# Which of the crystals that contain selenium reaches a chosen static permittivity

This section searches 11 crystals that contain selenium for a static permittivity of 25.6, with a tolerance of 0.4. We compute the static permittivity of one candidate after another with r2SCAN in the unnamed plane-wave code. For each candidate, the band gap is already known from previous calculations. The table collects these values.

| candidate | structure | band gap (eV) |
|---|---|---|
| CaMg5Se6 | Cm | 3.3 |
| Na4SeSO8 | F222 | 4.6 |
| RbNaSe | half-Heusler | 2.3 |
| GaAg2BSeS3 | P1 | 1.9 |
| Na3NbSe4 | I-43m | 1.6 |
| Zn3Cd2SeS4 | R3m | 1.7 |
| La2HSeSF | P-6m2 | 2.3 |
| BeSe | zinc blende | 3.1 |
| MgCd3Se2S2 | Cmm2 | 1.7 |
| LiGaSiSe4 | I-4 | 3.1 |
| Th2SeSO2 | P4mm | 1.4 |

The choice of the next candidate follows a trend seen in earlier results for crystals that contain selenium: a larger band gap mostly comes with a lower static permittivity.

The search starts with BeSe. Its static permittivity is 7.5.

Since the result falls short of the target, the next candidate has a smaller band gap. We take Th2SeSO2 (1.4 eV) and find 25.3.

Here the result agrees with the target of 25.6, which identifies this crystal as the one sought.